For SiGe3 (P-3m1), the strain along [0001] under uniaxial stress giving a mean nearest-neighbour distance of 2.4672 Å, within 0.0009 Å, was sought. The runs used RPBE in VASP 6.6.1. Runs were available for -0.8, 0, +0.8 and +1.6 %, and only for these.

The run at 0 % came first and yielded 2.4748 Å. It is known that stretching a crystal usually moves its atoms apart. With the value too high, -0.8 % was chosen next and gave 2.4677 Å. The search ended here, since the result was within the tolerance.